This entry searches 15 films with (11-20) faces that contain selenium for an ionisation energy of 5.074 eV within 0.040 eV, calculating one candidate at a time by PBE in the unnamed code. I list the band gap of each candidate as found in earlier calculations.

| candidate | crystal structure | film | band gap (eV) |
|---|---|---|---|
| BeCdTeSe(11-20) | P3m1 | 8.3 Å | 1.827 |
| GeSn2Te2Se(11-20) | P3m1 | 6.5 Å | 0.550 |
| ZnCd3Te2Se2(11-20) | P3m1 | 8.9 Å | 1.513 |
| Cd3Hg2Se2S3(11-20) | R3m | 4.3 Å | 1.599 |
| Cd2Hg2Te3Se(11-20) | R3m | 6.9 Å | 0.951 |
| CdHgSeS(11-20) | P3m1 | 8.6 Å | 1.195 |
| CdHg2Te2Se(11-20) | P3m1 | 6.9 Å | 0.940 |
| MgZnSe2(11-20) | R3m | 16.6 Å | 1.933 |
| Mg2Cd2TeSe3(11-20) | P3m1 | 11.0 Å | 1.716 |
| ZnCdSe2(11-20) | R3m | 12.6 Å | 1.315 |
| Cd5Te4Se(11-20) | R3m | 6.9 Å | 1.432 |
| Cd4SeS3(11-20) | P3m1 | 4.2 Å | 2.278 |
| Mg3HgSeS3(11-20) | P3m1 | 6.2 Å | 2.106 |
| Pb4TeSeS2(11-20) | R3m | 4.4 Å | 1.594 |
| ZnCdTeSe(11-20) | R3m | 15.3 Å | 1.135 |

Earlier results for films with (11-20) faces that contain selenium show that those with a larger band gap mostly have a higher ionisation energy, and I use this to guide the choice.

The first candidate is Mg3HgSeS3(11-20), and its ionisation energy comes out as 5.888 eV. Too high. I therefore pick ZnCdTeSe(11-20), whose band gap is smaller at 1.135 eV, and obtain 5.415 eV. Since the result lies above the target, I choose a candidate with a smaller band gap. It is GeSn2Te2Se(11-20) (0.550 eV), and the result is 4.713 eV. A straight line through the last two results puts the target at a band gap of about 0.851 eV. Of the candidates left, CdHg2Te2Se(11-20) comes nearest with 0.940 eV, and it gives 5.162 eV. After four runs, I have not found a suitable crystal. The results and the search rule place the band gap of the wanted crystal between 0.550 eV and 0.940 eV, and no candidate left untried lies in that interval. The nearest value I obtained was 5.162 eV, for CdHg2Te2Se(11-20).